Among 14 crystals of space group I-42m, one with a minimum direct gap of 2.06 eV, within 0.07 eV, was sought. Each candidate was calculated in turn with HSE06 in VASP. The crystal structures had been relaxed with r2SCAN beforehand. The candidates, with their mean atomic mass as already known:

```
candidate   mean atomic mass (u)
HfZnCu2Se4                  85.9
MgAu2GeSe4                 100.8
TiCdCu2Te4                  99.7
Zn2GaCuS4                   49.0
Cu2HgSiSe4                  84.0
AlCd2AgSe4                  84.4
LiCu2SbS4                   48.0
Li2GaInS4                   40.8
TiCu2HgTe4                 110.7
Li2MgGeSe4                  53.3
NaCu2SbS4                   50.0
BeAl2SiP4                   26.9
MgCu2GeSe4                  67.5
Mg2GaCuSe4                  62.2
```

Earlier results for crystals of space group I-42m showed that those with a higher mean atomic mass mostly had a smaller minimum direct gap. This guided the choice of candidates.

1. For LiCu2SbS4, the first candidate, the minimum direct gap came out as 1.28 eV.
2. This was too low, so a crystal with a lower mean atomic mass came next: BeAl2SiP4, whose mean atomic mass was 26.9 u. It gave 2.03 eV.

That result was within the tolerance, and the search among the crystals ended with this one.